At what biaxial strain in the (0001) plane does NiBPN (P-6m2) have a volume per atom of 13.523 Å³, to within 0.020 Å³? I find out with calculations in VASP, using rev-vdW-DF2. For this question I am restricted to runs at -1.2, 0, +1.2 and +2.4 %.

I start at 0 % and obtain 13.686 Å³. With the value too high at this point, I use the fact that stretching a crystal usually gives it more volume. Accordingly I run -1.2 % next, which gives 13.515 Å³. With this value inside the tolerance, the search is complete after two runs.